# Matching a target transverse speed of sound across crystals of space group Cmmm

We search 13 crystals of space group Cmmm for a transverse speed of sound of 4.363 km/s within 0.100 km/s, calculating each candidate separately with PBEsol in VASP 6.6.1. The mean atomic mass is available in advance for every candidate and appears in the table below.

| candidate | mean atomic mass (u) |
|---|---|
| Sc4AlInN6 | 33.81 |
| AlW | 105.41 |
| TiGeO4 | 30.75 |
| AgMo3 | 98.93 |
| TiMo | 71.91 |
| CoCu3 | 62.39 |
| ZrTi2N | 50.24 |
| Y3HfN4 | 62.65 |
| ZrGeO4 | 37.98 |
| Mg5ZnSe6 | 55.06 |
| HfGeO4 | 52.52 |
| NbWSi4 | 64.85 |
| Sc3GaN4 | 32.58 |

This trend holds for crystals of space group Cmmm in earlier results: as the mean atomic mass gets higher, the transverse speed of sound mostly gets lower. It guides which candidate comes next.

TiMo comes first and gives a transverse speed of sound of 2.430 km/s. To raise the value, the next candidate is TiGeO4, with a lower mean atomic mass of 30.75 u. It gives 4.864 km/s. From a straight line through the last two points, the target lies at a mean atomic mass near 39.22 u. The nearest remaining crystal, ZrGeO4 at 37.98 u, returns 4.348 km/s. With this result inside the tolerance, the search is complete.